**Screening crystals of space group R3m for a given bulk modulus**

The search looks among 9 crystals of space group R3m for one with a bulk modulus of 115.0 GPa, within 4.0 GPa. Each candidate is calculated in turn with PET-OMat-S in UPET.

Earlier calculations provide the mean nearest-neighbour distance of all candidates. They are collected in the table below.

| candidate | mean nearest-neighbour distance (Å) |
|---|---|
| CuPtSeO | 2.09 |
| K4BeAsP | 2.79 |
| AlHgSbS | 2.48 |
| Si9Pb | 2.39 |
| Sc2Ni2SnTe | 2.62 |
| Ta3WMo3 | 2.75 |
| Li2V3MnO8 | 1.97 |
| GeTe | 2.84 |
| Al4SbAs2P | 2.47 |

For crystals of space group R3m, earlier results link a larger mean nearest-neighbour distance with a lower bulk modulus in most cases. The choice of the next candidate followed this rule.

K4BeAsP is calculated first. Its bulk modulus comes out as 16.4 GPa. The result is too low. The next crystal, Si9Pb, has a smaller mean nearest-neighbour distance of 2.39 Å. It yields 73.3 GPa. The last two results define a straight line. It reaches the target near a mean nearest-neighbour distance of 2.10 Å. CuPtSeO, with 2.09 Å, is closest. It yields 118.3 GPa. This is the crystal that was looked for. No further crystals were checked.